# Tuning the band gap of HfSiO4 (I4_1/amd) by biaxial strain in the (001) plane

The aim is the biaxial strain in the (001) plane at which HfSiO4 (I4_1/amd) has a band gap of 5.37 eV, within 0.02 eV. Runs with PBEsol in CP2K 2026.2 are used to find it. Before these calculations, all structures had been relaxed with r2SCAN. The available settings are limited to -3, -1.5, 0, +1.5 and +3 %.

At 0 %, the first result is 5.27 eV.

Too low, but the direction is not yet known, so the next run is at +3 %. It gives 5.00 eV.

A straight line through the last two runs reaches the target at about -1.1 %. The nearest available setting, -1.5 %, gives 5.38 eV.

This lies within the tolerance of the target, so the search ends.